The question is at which biaxial strain in the (0001) plane the density of Si7Ge (R3) reaches 3.00 g/cm³, within 0.01 g/cm³. This can be answered with calculations using Tersoff in LAMMPS 22 Jul 2025. Runs can be set up at 0, +0.8, +1.6 and +2.4 %, but not at any setting other than these.

The first calculation is at +1.6 % and yields 2.94 g/cm³.

The value so far is too low. Since stretching a crystal usually lowers its density, the next setting to try is 0 %, which gives 3.00 g/cm³. That counts as a match for the target, and the search is finished after two runs.